A crystal with a wanted elastic constant C33 among crystals that contain molybdenum

Problem: which of 13 crystals that contain molybdenum has an elastic constant C33 of 459.6 GPa, within 10.0 GPa? The elastic constant C33 is calculated for one candidate at a time with PBEsol in the unnamed code. Here are the candidates together with their formation energy, taken from earlier calculations.

```
candidate   structure  formation energy (eV/atom)
Mo3SiC2      P6_3/mmc                     -0.0954
Al2W5Mo         P-4m2                     -0.1045
Ta2Nb3MoC6       P3m1                     -0.5350
InMo3          P4/mmm                      0.2561
Nb2MoCN2       I4/mmm                     -0.7446
Pt2WMo         P4/mmm                     -0.2451
Nb2Co3Mo         R-3m                     -0.1297
CoNiCuMo        I-4m2                      0.0834
Pd8Mo          I4/mmm                     -0.1187
PtRhMo2          P4mm                     -0.1716
HfVMoC2           R3m                     -0.5055
TaVMoC2           R3m                     -0.4414
AlWMo2       P4_2/mmc                     -0.1892
```

Earlier results for crystals that contain molybdenum show that those with a higher formation energy mostly have a lower elastic constant C33. This guides the choice of the next candidate.

For Pd8Mo, the first candidate, the result is 284.0 GPa. Too low, then. Next is Ta2Nb3MoC6, whose formation energy of -0.5350 eV/atom is lower, and it yields 568.0 GPa. By a straight line through the two latest results, the target lies near a formation energy of -0.3761 eV/atom. Trying TaVMoC2 (-0.4414 eV/atom) gives 464.9 GPa. With this crystal the search ends after three runs.